Pressure needed for Sc3InB (Pm-3m) to reach a target lattice parameter a

For Sc3InB (Pm-3m), the pressure was sought at which the lattice parameter a equalled 4.46 Å to within 0.01 Å. All runs used PBEsol in ABINIT 10.8.3. The available runs covered 0, 3, 6 and 12 GPa, and nothing in between or beyond.

The search started at 0 GPa, which gave 4.64 Å. Because pressure usually shortens the lattice parameters, and because the value so far was too high, the search continued with 6 GPa. This run gave 4.54 Å. A linear estimate from the last two results put the target at about 10.8 GPa. The run was made at 12 GPa, the closest setting, and gave 4.46 Å. That value lay within the tolerance, and the search was closed.

All runs from the steps above were collected in the table below, earliest first.

| pressure (GPa) | a (Å) |
|---|---|
| 0 | 4.64 |
| 6 | 4.54 |
| 12 | 4.46 |